Goal: a shear modulus of 12.14 GPa, within 3.00 GPa, among 13 crystals of 5 elements. One candidate per run, calculated with PET-OMat-S in UPET 0.3.1. From earlier calculations, the candidates have the following values of volume per atom:

```
candidate      structure  volume per atom (Å³)
Cu4Hg2GeSnS8        Amm2                 21.14
Nb3Co3Si2GeSn         Pm                 15.76
CuAgHgGeTe4         Ama2                 31.58
VMn3Fe4Co4Si4      P-43m                 11.08
Si4GeSnPbC5           Cm                 14.06
AlGa2In3As3P3       P31m                 25.09
SnPb3TeSe2S         Pmmm                 30.03
TaNbVC2N              Pm                 11.25
Ca3Zn6BiAs3P2       P31m                 21.83
BeCu2GeTe3Se          P1                 24.75
CuAg2HgAs2S6          P1                 22.40
Ni2PtIrSi2Ge2         Pm                 14.32
Fe2Co2Ni2PdPt       Pmmm                 12.35
```

For crystals of 5 elements, the shear modulus is mostly lower where the volume per atom is larger, according to earlier results. The next candidate is chosen on this basis. The first candidate is Cu4Hg2GeSnS8, with a shear modulus of 23.89 GPa. Since the value is too high, the next candidate is CuAg2HgAs2S6, whose volume per atom is larger (22.40 Å³). Result: 14.26 GPa. CuAg2HgAs2S6 gives 14.26 GPa, which meets the target of 12.14 GPa. The search took two runs.